Here the question is which of 16 crystals that contain calcium reaches a band gap of 1.2 eV, within 0.1 eV. We answer it by calculating one candidate after another with PBEsol in VASP. Earlier calculations give the volume per atom of each candidate, as the table below lists.

| candidate | structure | volume per atom (Å³) |
|---|---|---|
| CaBe2As2 | P-3m1 | 17.3 |
| CaZnSbF | P4/nmm | 19.5 |
| Ca4CI4 | I4/mmm | 28.4 |
| CaCdO2 | P-3m1 | 15.7 |
| Ca2WMoO8 | I-4 | 12.8 |
| CaCd3Si | P4/nmm | 22.6 |
| Ca5SeS4 | C2/m | 23.0 |
| BaCaSb4O12 | P-31m | 14.6 |
| CaTl | CsCl type | 27.9 |
| CaMgS2 | R-3m | 19.8 |
| CaPb2Sb2 | P-3m1 | 33.0 |
| SrCaZr2O6 | Pmm2 | 14.1 |
| Ca2ScSbO6 | I4/m | 12.3 |
| SrCa3Te4 | Pm-3m | 32.6 |
| Ca4S3O | Pm-3m | 20.6 |
| Ca2SiGeN4 | I-4 | 12.5 |

Earlier results indicate that, within crystals that contain calcium, the band gap is mostly smaller where the volume per atom is larger. This trend guides the selection. We begin with CaPb2Sb2 and obtain 0.0 eV. That is too low, so the next candidate has a smaller volume per atom: CaTl, at 27.9 Å³. It gives 0.0 eV. The result falls short of the target. We turn to a crystal with a smaller volume per atom, CaCd3Si with 22.6 Å³, and obtain 0.0 eV. Too low, so we pick a crystal with a smaller volume per atom. The choice is CaBe2As2, at 17.3 Å³, which gives 0.6 eV. To raise the result, the next candidate is BaCaSb4O12, whose volume per atom of 14.6 Å³ is smaller. It gives 2.9 eV. A straight line through the last two results puts the target at a volume per atom of about 16.6 Å³. Of the candidates left, CaCdO2 comes nearest with 15.7 Å³, and it gives 1.2 eV. The search therefore ends with this crystal, after six runs.